## Finding the biaxial strain in the (001) plane at which Ti2CN (P4/mmm) has the required density

The aim is to find the biaxial strain in the (001) plane at which the density of Ti2CN (P4/mmm) comes to 5.039 g/cm³, within 0.010 g/cm³, using PBE calculations in CP2K 2026.2. Calculations can be carried out only at the following settings: 0, +1, +2 and +3 %.

The first run, at 0 %, gives 5.116 g/cm³. It is known that stretching a crystal usually lowers its density. With the current value too high, the search moves to +2 %, and the run returns 4.959 g/cm³.

A straight line through the last two runs reaches the target at about +1.0 %. The nearest available setting is +1 %, which gives 5.036 g/cm³. That result lies within the tolerance, so the search stops here after three runs.